## Finding a crystal with a given formation energy among crystals that contain hydrogen

Which of 14 crystals that contain hydrogen has a formation energy of -0.21 eV/atom, within 0.03 eV/atom? To find out, we calculate the formation energy with PET-OMat-S in UPET for one candidate after another.

We already have the mean nearest-neighbour distance of every candidate from earlier calculations. These values are:

```
candidate	structure	mean nearest-neighbour distance (Å)
SrSbH	R3m	2.15
LiCu2H6	P321	1.72
NaCuH2S2	Pccm	1.77
Na3AsP2H18	P-3m1	1.66
CaGaGeH	P3m1	2.11
VH	rock salt	1.97
BaTiTe2H2	Pmm2	2.36
Na2PH2Cl	Pm	2.10
K2PtH4	I4/mmm	2.00
ZrSiH3	Cmcm	1.87
KCuH3	cubic perovskite	2.02
Sc2H2C	I-4m2	2.04
Co3NiH4	Pm-3m	1.85
LiSrH3	cubic perovskite	2.06
```

For crystals that contain hydrogen, earlier results suggest that a larger mean nearest-neighbour distance usually comes with a lower formation energy, and the search follows this.

First we calculate K2PtH4, which gives -0.43 eV/atom. Since the value falls short of the target, ZrSiH3 was taken next because of its smaller mean nearest-neighbour distance of 1.87 Å. The result is -0.23 eV/atom. This crystal meets the target of -0.21 eV/atom, and the search stops after two runs.